The aim is to find the biaxial strain in the (010) plane at which the volume per atom of W2MoN3 (Amm2) comes to 10.34 Å³, within 0.04 Å³, using BLYP calculations in SIESTA 5.4.2. Calculations can be carried out only at the following settings: -3, -1.5, 0, +1.5 and +3 %.

The search starts at 0 %, which gives 10.76 Å³.

Physically, stretching a crystal usually gives it more volume. The value so far being too high, the next run uses -3 % and produces 10.36 Å³.

The search is complete, since this value is within the tolerance.